Which strain along [110] under uniaxial stress gives TiCu (P4/nmm) a density of 6.472 g/cm³, within 0.004 g/cm³? To find out, we calculate the density with PET-OMat-S in UPET 0.3.1 at several settings. We can carry out runs at -1.5, -0.75, 0, +0.75 and +1.5 % and at no other settings.

At +0.75 %, the starting point, the result is 6.430 g/cm³. So far the value is too low. Physics gives a clear hint here: stretching a crystal usually lowers its density. Following that hint, we move to −0.75 % and obtain 6.471 g/cm³. This is within the tolerance, and the search ends here after two runs.